### Formation energy across crystals that contain yttrium

I used PBE in the unnamed code to find which of 10 crystals that contain yttrium reaches a formation energy of −3.2459 eV/atom. The tolerance was 0.1000 eV/atom, and each run covered one candidate. The volume per atom of every candidate is already known from earlier calculations. I have listed them below.

```
candidate	volume per atom (Å³)
YSc3AlN5 (R3m)	11.5
Y2Sc2AlIn3N8 (P2)	12.6
La2YAl3O9 (P-3m1)	10.8
LiY6Ag (P-6m2)	28.7
Y2Sc3In3N8 (Cmm2)	12.9
Y2Al5In (I4/mmm)	20.3
KYHf2O6 (Fm-3m)	14.0
YCd4PO4 (P4/mmm)	16.9
KYS2 (R-3m)	26.2
YScAl2O6 (R32)	10.0
```

I went by a trend seen in earlier results for crystals that contain yttrium. Those with a larger volume per atom mostly have a higher formation energy.

LiY6Ag came first. Its formation energy is 0.0922 eV/atom.

The result is above the target. I moved to a crystal with a smaller volume per atom, YScAl2O6 with 10.0 Å³. It comes out at −3.1964 eV/atom.

This is the one. The search among the crystals stops here.